Runs with rSCAN in VASP are used to find a crystal with a volume per atom of 10.725 Å³, within 0.090 Å³. There are 10 crystals of space group P-3m1 that contain nitrogen to choose from, and they are calculated one at a time.

Each candidate appears below with its known mean atomic mass.

| candidate | mean atomic mass (u) |
|---|---|
| Ta2CN | 97 |
| Sc2AlN3 | 26 |
| YIn2N3 | 60 |
| Y2AlN3 | 41 |
| YSc2N3 | 37 |
| YAl2N3 | 31 |
| YGa2N3 | 45 |
| Sc2GaN3 | 34 |
| AlGa2N3 | 35 |
| Nb2CN | 53 |

Within crystals of space group P-3m1 that contain nitrogen, the volume per atom is mostly larger where the mean atomic mass is higher. This rule from earlier results directs the search.

Candidate 1 is YIn2N3, with a volume per atom of 13.252 Å³. Too high a value calls for a lower mean atomic mass. The next candidate is Sc2AlN3, at 26 u. The result is 10.332 Å³. The straight line through the last two results points to a mean atomic mass of about 31 u. The next candidate is YAl2N3, at 31 u. Its value is 10.272 Å³. YAl2N3 does not follow the rule of thumb. Its result lies further from the target. Clearly the mean atomic mass is not the whole story, and the search continues. With the result too low, the next choice is YSc2N3, which has a higher mean atomic mass (37 u). The calculation gives 12.450 Å³. A straight line through the last two results puts the target at a mean atomic mass of about 32 u. Among the remaining candidates, Sc2GaN3 comes nearest, at 34 u. It gives 10.730 Å³. The target of 10.725 Å³ is reached within the tolerance. This crystal is the answer, found after five runs.